# Electronic permittivity across a set of crystals that contain zinc

This section looks for an electronic permittivity of 2.598, to within 0.100, among 16 crystals that contain zinc. The electronic permittivity of each candidate is computed separately with PBEsol in the unnamed plane-wave code. The table below lists the minimum direct gap of each candidate from earlier calculations.

```
candidate	structure	minimum direct gap (eV)
CaMg2ZnCd2S6	Cm	2.07
Zn2SeS	R3m	1.42
CaZnSi2O6	C2/c	4.24
HfZnGa2N4	I-42m	2.63
Mg2Zn2CdTe5	I-4m2	1.34
Mg3Zn2CdSe3S3	P31m	1.74
HfZn2SnO6	R3	2.52
Li2ZnSiSe2S2	C2	2.31
MgZn4S5	I-4m2	2.25
Zn4SeS3	P-43m	1.79
ZnBe3Se4	P-43m	2.56
RbZnF3	cubic perovskite	5.17
ZnCdC2O6	R-3	4.09
Zn3BeSeS3	R3m	2.35
HfTiZn2O6	R3	3.22
MgZn5Se6	Pmm2	1.39
```

Since earlier results for crystals that contain zinc mostly pair a larger minimum direct gap with a lower electronic permittivity, the candidates are chosen accordingly.

We start with HfZn2SnO6, which gives 4.823.

This is too high, so a crystal with a larger minimum direct gap is next: CaZnSi2O6, with a minimum direct gap of 4.24 eV. It gives 3.307.

Joining the last two results by a straight line gives about 5.04 eV as the minimum direct gap for the target. RbZnF3, with 5.17 eV, is nearest among those left and gives 2.570.

This result lies within the tolerance, so this crystal is the one looked for.